Matching a required Fermi velocity within crystals of space group Immm

Goal: pick, from 13 crystals of space group Immm, a crystal with a Fermi velocity of 4.139 ×10⁵ m/s within 0.300 ×10⁵ m/s. The Fermi velocity comes from PBE runs in GPAW 26.7.0, one candidate at a time.

We already know the mean nearest-neighbour distance of each candidate from earlier calculations, listed here.

| candidate | mean nearest-neighbour distance (Å) |
|---|---|
| ZrNbGe2 | 2.699 |
| AlRu3 | 2.532 |
| VPt2 | 2.707 |
| Ag2Pd | 2.855 |
| InSb | 3.052 |
| TiGe2 | 2.765 |
| Al2Cu | 2.703 |
| ZrNiGe2 | 2.474 |
| Zn3Ga | 2.608 |
| InNi2Sb | 2.701 |
| TiSi2 | 2.646 |
| TiVGe2 | 2.577 |
| Ni2Pt | 2.576 |

Earlier results show a trend within crystals of space group Immm. A larger mean nearest-neighbour distance mostly comes with a higher Fermi velocity, which points to the next candidate.

First, TiGe2 yields 5.627 ×10⁵ m/s. That is too high, so the next candidate has a smaller mean nearest-neighbour distance: InNi2Sb, at 2.701 Å. It gives 4.776 ×10⁵ m/s. A linear estimate places the target at about 2.653 Å in mean nearest-neighbour distance, so we run TiSi2, whose mean nearest-neighbour distance of 2.646 Å is nearest. The result is 6.090 ×10⁵ m/s. Contrary to the guiding rule, TiSi2 lands further from the target. The mean nearest-neighbour distance does not decide the outcome alone, and we go on. To bring the value down, we pick a crystal with a smaller mean nearest-neighbour distance, Ni2Pt at 2.576 Å. It gives 2.672 ×10⁵ m/s. The straight line through the two latest results hits the target near a mean nearest-neighbour distance of 2.606 Å. Zn3Ga, at 2.608 Å, is the nearest remaining choice and returns 12.976 ×10⁵ m/s. The result exceeds the target. We move to a smaller mean nearest-neighbour distance and take TiVGe2 (2.577 Å), which yields 3.917 ×10⁵ m/s. This crystal satisfies the target of 4.139 ×10⁵ m/s within the tolerance, and the search closes after six runs.